Target: a band gap of 2.452 eV for Zn5CdO6 (Cm), within 0.090 eV. Parameter: share of Zn replaced by Mg. Method: r2SCAN in VASP 6.6.1. Settings other than 0, 20, 60, 80 and 100 % cannot be run.

A first calculation at 60 % yields 2.051 eV. The result falls short of the target. A second run at 0 %, needed to establish the direction, yields 0.876 eV. A straight line through the last two runs reaches the target at about 80 %. The nearest available setting is 80 %, which gives 2.417 eV. The deviation from the target is within the tolerance, which ends the search.